## Control of the density of YTaO4 (P2/c) through the biaxial strain in the (001) plane

The question here is at which biaxial strain in the (001) plane the density of YTaO4 (P2/c) reaches 7.472 g/cm³, within 0.010 g/cm³. I answered it with MACE-MPA-0 calculations in MACE 0.3.16. I could run the calculations only at the following settings: -2.25, -1.5, -0.75 and 0 %.

At 0 %, the first calculation yielded 7.258 g/cm³. The last result was too low, and because stretching a crystal usually lowers its density, the following run used −0.75 %. It returned 7.331 g/cm³. According to a linear estimate, the target lies at about −2.20 %. The run at −2.25 %, as close to this as the settings allow, gave 7.475 g/cm³. The result meets the target of 7.472 g/cm³ within the tolerance, which ended the search after three runs.